### Searching among crystals that contain selenium for a target minimum direct gap

The question is which of 8 crystals that contain selenium reaches a minimum direct gap of 0.9 eV, to within 0.1 eV. Each candidate is calculated in turn using r2SCAN in VASP 6.6.1. The formation energy of each candidate is known from earlier calculations and is listed in the table below.

```json
[
  {"candidate": "MgPbTeSe (R3m)", "formation energy (eV/atom)": -0.86},
  {"candidate": "Pb4Te2SeS (C2/m)", "formation energy (eV/atom)": -0.58},
  {"candidate": "MgSe (NiAs type)", "formation energy (eV/atom)": -1.45},
  {"candidate": "BaMoSe4 (I4_1/a)", "formation energy (eV/atom)": -1.00},
  {"candidate": "NaMgAlSe3 (C2/c)", "formation energy (eV/atom)": -1.07},
  {"candidate": "Mg4Te3Se (P-43m)", "formation energy (eV/atom)": -1.15},
  {"candidate": "SnPbTeSe (P4/nmm)", "formation energy (eV/atom)": -0.46},
  {"candidate": "In4TeSe2S (Fmm2)", "formation energy (eV/atom)": -0.51}
]
```

For crystals that contain selenium, earlier results show that a higher formation energy mostly goes with a smaller minimum direct gap, and the choice of candidates followed this trend.

Starting with NaMgAlSe3, the calculated minimum direct gap is 1.9 eV. Too high, so a crystal with a higher formation energy is tried: MgPbTeSe, at −0.86 eV/atom, which gives 1.4 eV. A linear estimate from the last two results points to a formation energy of about −0.65 eV/atom. The closest remaining candidate is Pb4Te2SeS, with −0.58 eV/atom, which gives 0.9 eV. This crystal is therefore the one the search was looking for.